The question addressed here was at which share of N replaced by As the Debye temperature of BN (zinc blende) would equal 658.90 K to within 40.00 K. It was answered with PBEsol calculations in Quantum ESPRESSO 7.5. The grid of settings comprised 0, 25, 50, 75 and 100 % only.

The search began at 75 %, where the value was 781.82 K. The result exceeded the target. With only one point available, the direction of change was unknown, and a further run at 50 % gave 931.41 K. The straight line through the previous two runs crossed the target at about 96 %. At 100 %, the setting nearest to this, the value was 677.95 K. The result met the target of 658.90 K within the tolerance, so no further runs were made.